Take YScInN3 (C2/m). Which pressure gives it a change in volume per atom of −3.78 %, to within 0.30 %? We'll find out by running r2SCAN in VASP 6.6.1. We can't pick any setting we like. We can run at 4, 8, 12 and 16 GPa, and only there.

The first run is at 4 GPa, and it gives −2.07 %. Too high at the extreme setting. So we can drop that end and look only the other way. 8 GPa is next. The result is −3.93 %. This one is within the tolerance. So we are finished. It took two runs.